Calculations with PBEsol in VASP 6.6.1 were run to find the biaxial strain in the (010) plane that brings the strain normal to the plane of Pd3Pt2IrGe3 (Pm) to −5.192 %, within 0.500 %. Calculations can only be run at -3, -1.5, +1.5 and +3 %.

With the first setting, +1.5 %, the value is −2.630 %. Because a crystal that is stretched in a plane usually gets thinner across it, a value that is too high calls for a move toward +3 %. The run there gives −5.323 %.

Since the result falls within the tolerance of the target, the search ends. For exactly −5.192 %, interpolation between the runs suggests a setting of about +2.93 %.